## Tuning the mean nearest-neighbour distance of La7Ni3 (P6_3mc) by shear strain between [11-20] and [0001]

The search concerns La7Ni3 (P6_3mc) and asks which shear strain between [11-20] and [0001] brings its mean nearest-neighbour distance to 2.8068 Å, within 0.0020 Å. The answer is obtained from PET-OMAD-S calculations in UPET 0.3.1. Calculations are available only at 0, +1.5, +3 and +4.5 %.

The first run, at 0 %, gives 2.8245 Å.

A value that is too high at the very edge of the range leaves only one direction open. Accordingly, +1.5 % is tried next, with a result of 2.8179 Å.

A straight line through the two most recent results suggests the target near +4.0 %. The closest available setting is at +4.5 %, and there the value is 2.8017 Å.

A linear estimate from the last two runs places the target at about +3.6 %. The run is made at +3 %, the nearest available setting, and gives 2.8100 Å.

The search ends without a setting that satisfies the tolerance. Settings +3 % and +4.5 % are neighbours, and the target of 2.8068 Å lies between their results. Of these, +3 % comes closest, at 2.8100 Å. Interpolating linearly, the target would be reached near +3.6 %.

All runs are listed in the following table in the order of their execution.

```
strain (%)  mean nearest-neighbour distance (Å)
0                                        2.8245
1.5                                      2.8179
4.5                                      2.8017
3                                        2.8100
```